To find an entropy at 298 K of 32.57 J/(K·mol of atoms), within 0.50 J/(K·mol of atoms), among 12 crystals that contain oxygen, we evaluate the candidates one at a time with PET-OMAD-S in UPET 0.3.1. Each candidate's mean atomic mass is known in advance, as the following table shows.

```json
[
  {"candidate": "NaLiNb2O6", "structure": "R3", "mean atomic mass (u)": 31.17},
  {"candidate": "SnSiO4", "structure": "I-4", "mean atomic mass (u)": 35.13},
  {"candidate": "Al2O3", "structure": "Cmc2_1", "mean atomic mass (u)": 20.39},
  {"candidate": "LuPO4", "structure": "I4_1/amd", "mean atomic mass (u)": 44.99},
  {"candidate": "CdCO3", "structure": "R-3c", "mean atomic mass (u)": 34.48},
  {"candidate": "KNbO2", "structure": "P6_3/mmc", "mean atomic mass (u)": 41.00},
  {"candidate": "Zr2SiGeO8", "structure": "I-4", "mean atomic mass (u)": 34.26},
  {"candidate": "Sc3InO", "structure": "Pm-3m", "mean atomic mass (u)": 53.14},
  {"candidate": "Mg3CdO4", "structure": "Pm-3m", "mean atomic mass (u)": 31.17},
  {"candidate": "AlCuO2", "structure": "R-3m", "mean atomic mass (u)": 30.63},
  {"candidate": "Bi2SO2", "structure": "P-3m1", "mean atomic mass (u)": 96.40},
  {"candidate": "Mg2SiGeO6", "structure": "R3", "mean atomic mass (u)": 24.53}
]
```

Among crystals that contain oxygen, a higher mean atomic mass mostly goes with a higher entropy at 298 K, as earlier results show. The search uses this to pick candidates.

A calculation for KNbO2, the first candidate, yields 19.58 J/(K·mol of atoms). Since the value is too low, the search moves to Bi2SO2, whose mean atomic mass is higher at 96.40 u. Its result is 32.90 J/(K·mol of atoms). This crystal is the one the search looks for, so the search ends.